The question for Ba2TiPbO6 (Amm2) is at which biaxial strain in the (001) plane its band gap reaches 0.463 eV, within 0.020 eV. We answer it with PBE calculations in Quantum ESPRESSO. The setup allows runs at -0.75, 0, +0.75 and +1.5 % only, and nothing in between.

Our first calculation was done at 0 %. It gives 0.582 eV.

The value is above the target. With only one point we cannot yet see the direction, so the next run was at +1.5 %, giving 0.367 eV.

The last two runs define a straight line that crosses the target at about +0.83 %. At +0.75 %, the closest setting we can use, the result is 0.472 eV.

That result falls inside the tolerance, and the search ends after three runs.

All runs mentioned above appear in the table below, in the same order in which they were made.

<table>
<tr><th>strain (%)</th><th>band gap (eV)</th></tr>
<tr><td>0</td><td>0.582</td></tr>
<tr><td>1.5</td><td>0.367</td></tr>
<tr><td>0.75</td><td>0.472</td></tr>
</table>